We look for the strain along [001] under uniaxial stress that brings the transverse strain of Ba3In2O6 (I4/mmm) to 0.618 % (tolerance 0.060 %), calculating with PBE in CP2K 2026.2. Calculations can be done at -2.4, -1.2, +1.2 and +2.4 % and at no other setting.

The search begins at +2.4 %, with a result of -0.546 %. The value so far is too low. Since a crystal that is stretched in one direction usually shrinks across it, the next setting to try is -1.2 %. It gives 0.289 %. The last two runs, joined by a straight line, point to about -2.6 %. So the next run is at -2.4 %, the nearest setting available, and it gives 0.589 %. This meets the target, and we stop.